**Finding the biaxial strain in the (11-20) plane at which PtSb (NiAs type) reaches the wanted in-plane stress**

We want to know at which biaxial strain in the (11-20) plane the in-plane stress of PtSb (NiAs type) comes to -2.7 GPa, give or take 0.4 GPa. The calculations were done with PBE in CP2K. Keep in mind that we can run it at -2, -1, +1 and +2 %, and at no other setting.

The first run, at -1 %, gave -1.8 GPa.

Up to now the value is too high. It is known that more stretching needs more tensile stress. Following that, the search moves on to -2 %, where the result is -3.8 GPa. So no available setting works here. The results for the neighbouring settings -2 % and -1 % bracket -2.7 GPa, but both miss the tolerance. -1 % is the closer one, giving -1.8 GPa. If we join the two results with a straight line, it reaches -2.7 GPa at about -1.5 %.